**The strain normal to the plane of Nb3Al (Pm-3n) as a function of biaxial strain in the (110) plane: locating a target value**

At which biaxial strain in the (110) plane does Nb3Al (Pm-3n) reach a strain normal to the plane of −1.5 %, within 0.2 %? We determine this by r2SCAN calculations with VASP. In this protocol, the allowed settings are fixed to -1, -0.5, +0.5 and +1 %. Intermediate settings cannot be run.

Run 1 is made at −0.5 %. Result: 1.0 %.

Known from physics: a crystal that is stretched in a plane usually gets thinner across it. With the current value too high, the search moves to +0.5 % and obtains −1.1 %.

The last step went the right way but not far enough. We go further, to +1 %, and obtain −1.6 %.

This lies within the tolerance around the target of −1.5 %, so the search ends after three runs.